**Search over biaxial strain in the (001) plane for a target density in InCuF4 (C2/m)**

This report covers a search for the biaxial strain in the (001) plane that gives InCuF4 (C2/m) a density of 4.92 g/cm³ within 0.01 g/cm³, based on PBE+D3(BJ) calculations in CP2K 2026.2. Calculations are restricted to the settings -2.4, -1.6, -0.8 and 0 %.

Run 1 at -1.6 %: 4.98 g/cm³.

The result so far is too high, and stretching a crystal usually lowers its density. On that basis the search continues with -0.8 %, which returns 4.92 g/cm³. This is within tolerance of the target, and the search ends.